We search 12 sheets that contain tellurium for an ionisation energy of 5.680 eV, allowing 0.050 eV either way. One candidate at a time, the ionisation energy is calculated with PBE+D3(BJ) in GPAW 26.7.0.

Here are the values of band gap for the candidates, known from earlier calculations.

```
candidate,form,band gap (eV)
Bi2Sb4Te3Se6,2 layers,0.49
CaAsTe3,3 layers,0.62
InTeI,2 layers,1.83
Bi2Te2Se,"parallel, Te over Bi",0.61
Sn4TeSe4S3,2 layers,0.56
Bi4Te2Se3S,single layer,0.82
Bi2TeSe2,"turned 180°, Se over Se",0.92
SbAsTe2Se,2 layers,0.54
Y2Te2Se,single layer,0.81
TeO2,single layer,2.56
Bi4Te3Se3,2 layers,0.52
PtTe2,single layer,0.63
```

We can use what earlier results tell us about sheets that contain tellurium. In these, the ones with a larger band gap mostly also have a higher ionisation energy, and this steers the search.

1. Our first calculation is for CaAsTe3, with a result of 5.438 eV.
2. Too low. The next candidate should have a larger band gap, so we pick Bi2TeSe2, with 0.92 eV, and get 5.646 eV.

This is the crystal that meets the target, found after two runs.